I ran SevenNet-0 in SevenNet 0.13.0 to find the pressure at which HfTi2SiO8 (Pmmm) reaches a lattice parameter a of 2.952 Å. The tolerance was 0.001 Å. The settings available to me are 0, 2.5, 5 and 7.5 GPa, and nothing in between.

The first run, at 0 GPa, gives 2.963 Å. Right now the value is too high. Since pressure usually shortens the lattice parameters, I moved to 5 GPa. The value there is 2.952 Å. That is close enough to the target of 2.952 Å, and I stopped there.